Search over strain along [001] under uniaxial stress for HfTiV2N4 (Pmm2): the volume per atom should come to 9.84 Å³ within 0.01 Å³. Calculations: PET-OMat-S, UPET 0.3.1. The available settings are -1.6, -0.8, 0, +0.8 and +1.6 %, and no runs can be made at other values.

Run 1 at 0 % yields 9.88 Å³. So far the result is too high. Because stretching a crystal usually gives it more volume, the search moves to −1.6 %. The result there is 9.80 Å³. The last two points put the target near −0.80 % on a straight line. Run at −0.8 %, the nearest available, gives 9.84 Å³. That lies close enough to the target of 9.84 Å³, and the search stops here after three runs.